Formation energy of Cs2HgPdCl6 (I4/mmm) as a function of share of Cl replaced by I

Using the unnamed code with PBE, we search for the share of Cl replaced by I that brings the formation energy of Cs2HgPdCl6 (I4/mmm) to -0.9792 eV/atom within 0.0200 eV/atom. The accessible settings are restricted to 0, 16.7, 50, 83.3 and 100 %.

The first run, at 0 %, gives -1.2237 eV/atom. An end setting was tried first, and its result fell below the target. Settings on one side are left, so 16.7 % is run next, yielding -1.1711 eV/atom. A linear estimate from the last two runs points to about 78 %. We run the nearest setting, 83.3 %, and obtain -0.9660 eV/atom. This is within tolerance, and the search ends.